This search seeks the strain along [1-100] under uniaxial stress for which Ga3InS4 (P3m1) has a volume per atom of 21.780 Å³, with a tolerance of 0.030 Å³. Each run is an LDA calculation performed in SIESTA. Within this study, a crystal can be evaluated at -3, -1.5, 0, +1.5 and +3 % only.

The initial setting is -3 %. This gives 21.187 Å³. The result up to this point is too low. Given that stretching a crystal usually gives it more volume, the setting 0 % is examined next. It gives 21.497 Å³. A straight line through the last two results reaches the target at about +2.7 %. The nearest available setting, +3 %, gives 21.796 Å³. This value satisfies the tolerance, and the search therefore ends.

The complete set of runs, arranged in the order in which they were made, is given in the table below.

| strain (%) | volume per atom (Å³) |
|---|---|
| -3 | 21.187 |
| 0 | 21.497 |
| 3 | 21.796 |